We search for the thickness of a film with (100) faces that brings the minimum direct gap of BSbO4 (I-4) to 3.92 eV within 0.04 eV, using r2SCAN in VASP. The setup permits calculations at 4.8, 7.2, 9.6 and 12 Å and at no other settings.

Starting at 7.2 Å, the result is 3.50 eV.

With the value too low and only one run done, we test 4.8 Å to find the direction. It returns 3.93 eV. The result lies within the tolerance, which ends the search after two runs.